### Effect of pressure on the mean nearest-neighbour distance of Al2SeS (R3m)

The pressure is varied until the calculated mean nearest-neighbour distance of Al2SeS (R3m) comes within 0.0010 Å of 2.3615 Å. All runs use MACE-MPA-0+D3(BJ) in MACE. Calculations can be carried out only at the following settings: 0, 1.5, 3 and 4.5 GPa.

Starting at 0 GPa, the calculation gives 2.3806 Å. At this stage the result was too high. It is known that pressure usually brings the atoms closer together. Accordingly, the search moved to 1.5 GPa, where the calculated value was 2.3702 Å. A linear estimate from the last two runs places the target near 2.8 GPa. The closest available setting is 3 GPa, which gives 2.3611 Å. As this is within the tolerance of the target value, no further runs were made. The search required three runs.

A complete list of the runs, in the order in which they were made, is given in the table below.

```json
[
  {"pressure (GPa)": 0, "mean nearest-neighbour distance (Å)": 2.3806},
  {"pressure (GPa)": 1.5, "mean nearest-neighbour distance (Å)": 2.3702},
  {"pressure (GPa)": 3, "mean nearest-neighbour distance (Å)": 2.3611}
]
```